Picking one of the crystals that contain arsenic by its transverse speed of sound

Here we ask which of 12 crystals that contain arsenic comes within 0.07 km/s of a transverse speed of sound of 2.91 km/s. Calculations with PBE+D3(BJ) in GPAW 26.7.0 are run for one candidate after another.

Here are the values of volume per atom for the candidates, known from earlier calculations.

\begin{tabular}{lr}
\hline
candidate & volume per atom (Å³) \\
\hline
Mg2AsBr (R3m) & 27.902 \\
Ga3As2P (P3m1) & 22.300 \\
Al2AsP (R3m) & 21.519 \\
Al2GaAs2P (I-4m2) & 22.045 \\
Al3AsP2 (P3m1) & 21.111 \\
AlAs (zinc blende) & 22.820 \\
PtAs2 (Pa-3) & 17.952 \\
Al3AsP2 (I-4m2) & 21.107 \\
In3AsP2 (I-4m2) & 26.369 \\
Al2SbAs (P-4m2) & 25.799 \\
Ga4AsP3 (P-43m) & 21.247 \\
InAs (zinc blende) & 28.424 \\
\hline
\end{tabular}

We can use what earlier results tell us about crystals that contain arsenic. In these, the ones with a larger volume per atom mostly have a lower transverse speed of sound, and this steers the search.

1. The first candidate is Al3AsP2 (I-4m2), and its transverse speed of sound comes out at 3.95 km/s.
2. We are too high, which points to a crystal with a larger volume per atom. With 25.799 Å³, Al2SbAs fits, and it gives 2.91 km/s.

This is the crystal that meets the target, found after two runs.